Which of the crystals of the NiAs type that contain antimony has the wanted density

Using PET-OMAD-S in UPET 0.3.1, we calculate the density of 9 crystals of the NiAs type that contain antimony one by one until one reaches 12.81 g/cm³, within 0.10 g/cm³.

Each candidate's mean atomic mass is known from the start and appears in the following table.

| candidate | mean atomic mass (u) |
|---|---|
| SbTe | 124.7 |
| GeSb | 97.2 |
| GaSb | 95.7 |
| SnSb | 120.2 |
| NiSb | 90.2 |
| PtSb | 158.4 |
| BiSb | 165.4 |
| TiSb | 84.8 |
| PdSb | 114.1 |

Earlier data on crystals of the NiAs type that contain antimony show a tendency that helps here. Those with a higher mean atomic mass mostly also have a higher density, and the next candidate is chosen accordingly.

First calculated is NiSb, and the result is 8.88 g/cm³. Because this is too low, we try PtSb, which has a higher mean atomic mass (158.4 u), and obtain 12.78 g/cm³. This crystal is the one that was looked for, so the search ends here.